The question is which biaxial strain in the (001) plane brings the mean nearest-neighbour distance of VF2 (rutile) to 2.055 Å, within 0.001 Å. Calculations with PBEsol in GPAW answer it. The available settings are -0.5, 0, +0.5 and +1 %. No others can be run.

The search starts at 0 %. The result is 2.061 Å.

So far the result is too high. Since stretching a crystal usually moves its atoms apart, the next setting is -0.5 %. It gave 2.055 Å. This is close enough to 2.055 Å. The search is complete.